**Volume per atom of WMo (Ama2) as a function of strain along [010] under uniaxial stress**

The aim is to find the strain along [010] under uniaxial stress at which WMo (Ama2) has a volume per atom of 16.19 Å³ within 0.01 Å³, using r2SCAN calculations in VASP. Runs are available only at -1.2, 0, +1.2 and +2.4 %.

At 0 %, the starting point, the result is 16.07 Å³.

The current value is too low, and stretching a crystal usually gives it more volume. This points to +2.4 % as the next setting. It gives 16.19 Å³.

The value falls inside the tolerance, and the search ends here.